### Finding the share of Se replaced by S that gives VTl3Se4 (I-43m) the wanted lattice parameter a

Let's find, for VTl3Se4 (I-43m), the share of Se replaced by S at which the lattice parameter a is 7.43 Å, allowing 0.01 Å either way. The calculations are done with PBEsol in GPAW. The runs available to us cover 0, 25, 50, 75 and 100 %, and nothing in between.

The first run, at 50 %, gives 7.54 Å. That's too high, and from one run we can't tell which way to move, so the next run is at 0 %. It gives 7.64 Å. Wrong direction. The next run is on the other side, at 75 %, which gives 7.49 Å. Since the step was in the right direction but too small, 100 % is next, and it gives 7.42 Å. That is within the tolerance, so we stop. If we interpolate between the runs, we'd hit exactly 7.43 Å at roughly 96.4 %.

To keep track, the table below lists every run in the order we made them.

| share replaced (%) | a (Å) |
|---|---|
| 50 | 7.54 |
| 0 | 7.64 |
| 75 | 7.49 |
| 100 | 7.42 |